Selecting from films with (11-20) faces that contain oxygen by surface energy

Which of 16 films with (11-20) faces that contain oxygen has a surface energy of 1.30 J/m², within 0.04 J/m²? The surface energy is calculated with rigid-ion Morse in LAMMPS, one candidate at a time. The mean nearest-neighbour distance of each candidate is known from earlier calculations, as listed below.

```
candidate,crystal structure,film,mean nearest-neighbour distance (Å)
ZrGe2O6(11-20),P-31m,9.8 Å,1.86
ScZnAlO4(11-20),R3m,8.0 Å,1.89
ScAlMgO4(11-20),R3m,8.2 Å,1.90
MnZnO2(11-20),P-6m2,5.3 Å,2.03
Sc2O3(11-20),R-3,8.1 Å,2.05
TiZnO3(11-20),R-3,10.1 Å,1.89
MgZnO2(11-20),P3m1,8.2 Å,1.94
CaSnO3(11-20),R-3,8.3 Å,2.05
CaZnO2(11-20),R-3m,8.0 Å,2.15
SrCaO2(11-20),P-6m2,6.8 Å,2.34
MgGeO3(11-20),R-3,7.4 Å,1.83
ScAlO3(11-20),R-3,10.2 Å,1.86
CuScO2(11-20),R-3m,9.6 Å,1.91
MgTiO3(11-20),R-3,7.6 Å,1.88
Mg2ZnO3(11-20),P-3m1,4.5 Å,2.05
ZnSnO3(11-20),R3c,5.4 Å,1.96
```

For films with (11-20) faces that contain oxygen, a larger mean nearest-neighbour distance has mostly gone with a lower surface energy in earlier results. The choice is guided by that.

1. A first calculation, for Sc2O3(11-20), returns 1.60 J/m².
2. With the value too high, CaZnO2(11-20) is tried next for its larger mean nearest-neighbour distance of 2.15 Å. Result: 1.31 J/m².

With a result matching 1.30 J/m², this crystal is the one looked for. It took two runs.